Target: a lattice parameter a of 4.346 Å for In2NiCu2Ag3 (R3m), to within 0.008 Å, by varying the pressure. Calculations were done with PBEsol in VASP. We can carry out calculations at 0, 5, 10, 15 and 20 GPa, and at no other settings.

We started at 0 GPa, which gives 4.439 Å. Pressure usually shortens the lattice parameters, as is well established. With the value too high, the search moves to 10 GPa and obtains 4.343 Å. That meets the tolerance, and the search finishes after two runs. By interpolation, the value 4.346 Å itself lies at about 9.69 GPa.